At which strain along [001] under uniaxial stress does the density of K2TaNbO6 (Pm) come to 5.51 g/cm³, within 0.01 g/cm³? We answer this with PET-OMat-S runs in UPET. The setup allows runs at 0, +1.5, +3 and +4.5 % and at no other settings.

We start at 0 % and get 5.56 g/cm³. So far the value is too high, and stretching a crystal usually lowers its density. This points to +1.5 % as the next setting. It gives 5.54 g/cm³. Right direction, too short a step. The next run at +4.5 % gives 5.44 g/cm³. A straight line through the last two runs reaches the target at about +2.4 %. The nearest available setting is +3 %, and it gives 5.49 g/cm³. The available settings offer no match. +1.5 % and +3 % are neighbours whose results enclose 5.51 g/cm³, and both miss it by more than the tolerance. The nearest is +3 %, which gives 5.49 g/cm³, and a straight line between the results crosses the target near +2.4 %.